### Finding the volume per atom that gives Os (bcc) the wanted pressure

Task: find the volume per atom at which the pressure of Os (bcc) reaches 15.5 GPa, within 2.0 GPa. Each trial is a PBE calculation in VASP 6.6.1. For this exercise, the available settings are limited to 14, 14.198, 14.748, 14.776, 14.777, 15.381, 15.973 and 16.16 Å³.

A first calculation at 16.16 Å³ yields −25.5 GPa. So far the result is too low, and it is known that a smaller volume means a higher pressure. The search therefore continues with 14.777 Å³ and obtains 0.0 GPa. Drawing a straight line through the last two results gives an estimate of about 13.936 Å³. We run at 14 Å³, the nearest available setting, and get 21.8 GPa. Taking a straight line through the last two points, the target falls at about 14.225 Å³. Running at the nearest setting, 14.198 Å³, gives 16.2 GPa. That is close enough to 15.5 GPa to lie within the tolerance, so the search stops after four runs.

In the table that follows, the runs described above are given in the same order as they were run.

| volume per atom (Å³) | pressure (GPa) |
|---|---|
| 16.16 | −25.5 |
| 14.777 | 0.0 |
| 14 | 21.8 |
| 14.198 | 16.2 |